Using PBEsol in Quantum ESPRESSO, we calculate the band gap of 11 films with (001) faces that contain oxygen one by one until a value of 0.728 eV, within 0.100 eV, is found.

The following table lists the mean nearest-neighbour distance of the candidates, taken from earlier calculations.

| candidate | crystal structure | film | mean nearest-neighbour distance (Å) |
|---|---|---|---|
| Ni3Cu2O5(001) | – | 10 Å, Cu at the surface | 1.977 |
| MgSiO3(001) | C2/c | 7.4 Å | 1.695 |
| AgReO4(001) | I4_1/a | 5.7 Å | 1.847 |
| MgFe2O3(001) | I4/mmm | 12.9 Å | 2.082 |
| Sr2CuO4(001) | I4/mmm | 6.1 Å | 2.099 |
| ZnO(001) | rock salt | 6.4 Å | 2.117 |
| ScNbO4(001) | P2/c | 10.1 Å | 1.916 |
| Ca2CuO3(001) | Immm | 18.1 Å | 2.046 |
| MoPbO4(001) | I4_1/a | 12.0 Å | 1.895 |
| NbAlO4(001) | C2/m | 12.3 Å | 1.864 |
| Na4IrO4(001) | I4/m | 9.4 Å | 2.078 |

Earlier results for films with (001) faces that contain oxygen link a larger mean nearest-neighbour distance to a smaller band gap in most cases, and the candidates are chosen accordingly. ScNbO4(001) is calculated first and gives a band gap of 3.076 eV. Being above the target, the result calls for a larger mean nearest-neighbour distance. The next candidate, ZnO(001) at 2.117 Å, gives 0.768 eV. This crystal meets the target, and no further candidates are examined.